Picking out one of the crystals that contain thallium by its mean nearest-neighbour distance

Here we search 14 crystals that contain thallium for one whose mean nearest-neighbour distance comes to 2.5760 Å within 0.0300 Å. Calculations with AM05 in SIESTA 5.4.2 are run for one candidate at a time.

For each candidate we already know the mean atomic mass, as the following table shows.

| candidate | mean atomic mass (u) |
|---|---|
| Sc2Tl (P6_3/mmc) | 98.10 |
| Tl4MoS4 (P-43m) | 115.75 |
| TlCd (P4/mmm) | 158.39 |
| TlCu2Br3 (Cmcm) | 95.20 |
| SrTl2PbI6 (C2/m) | 146.50 |
| Li4Tl2SeC (R-3m) | 65.94 |
| SrTl (CsCl type) | 146.00 |
| TlBiSeS (C2/m) | 131.10 |
| Tl2GeSnCl6 (Pm) | 81.28 |
| CsTl3Pb4Br12 (Pm) | 126.68 |
| YTlSe2 (R-3m) | 112.81 |
| TlBiCl4 (Cmmm) | 92.53 |
| KCr2TlF6 (Fm-3m) | 46.15 |
| Cs3TlPb4Br12 (Pm) | 119.54 |

Among crystals that contain thallium, earlier results show that the mean nearest-neighbour distance is mostly larger when the mean atomic mass is higher. This guided which candidate we tried.

We begin the search with SrTl and obtain a mean nearest-neighbour distance of 3.5099 Å. This is too high, so we next take a crystal with a lower mean atomic mass: Li4Tl2SeC, whose mean atomic mass is 65.94 u. It gives 2.5845 Å. With this result the crystal meets the requirement, and the search stops.